Among 10 crystals of space group Cm, one with a shear modulus of 39.06 GPa within 1.00 GPa is sought. Candidates are calculated one after the other with SevenNet-0 using SevenNet.

Earlier calculations provide the mean nearest-neighbour distance for every candidate. These values are collected below.

```
candidate     mean nearest-neighbour distance (Å)
Si2Ge2Sn                                     2.45
Ga2In2SbP3                                   2.50
Mg3ZnCdO5                                    2.02
Cd3Hg3Se2S4                                  2.60
TaNbAs2P2                                    2.54
Si5Ge3SnC3                                   2.05
La2SiGeO7                                    1.82
Al5InSbAs4P                                  2.47
Hf2Sn2SeS7                                   2.57
MgCd4HgSe3S3                                 2.58
```

Among crystals of space group Cm, a larger mean nearest-neighbour distance has generally been found to accompany a lower shear modulus in earlier results. The selection of candidates is guided accordingly. The calculation for Si2Ge2Sn, taken first, gives 20.30 GPa. To raise the result, a candidate with a smaller mean nearest-neighbour distance is selected, namely Mg3ZnCdO5 (2.02 Å). It yields 38.67 GPa. With this result, the crystal sought has been found, the target of 39.06 GPa having been met after two runs.